The aim is to determine the biaxial strain in the (100) plane for which Al2CuIr (P4/mmm) attains a Fermi velocity of 6.24 ×10⁵ m/s, within a tolerance of 0.05 ×10⁵ m/s. The calculations are carried out in FLEUR MaX-R8.1 with PBEsol. The calculations start from structures that had already been relaxed at the PBE level. Calculations are available only at the following settings: -3, -2, -1 and 0 %.

At 0 %, the initial calculation yields 6.46 ×10⁵ m/s. At the extreme setting used first, the value was too high. This leaves only the settings on one side to be tried. The run at -2 % gives 5.76 ×10⁵ m/s. The straight line defined by the last two runs meets the target at approximately -0.6 %. The next run is therefore made at -1 %, the nearest available setting, giving 6.27 ×10⁵ m/s. The result is within the tolerance, so no further run is needed. In total, three runs were made.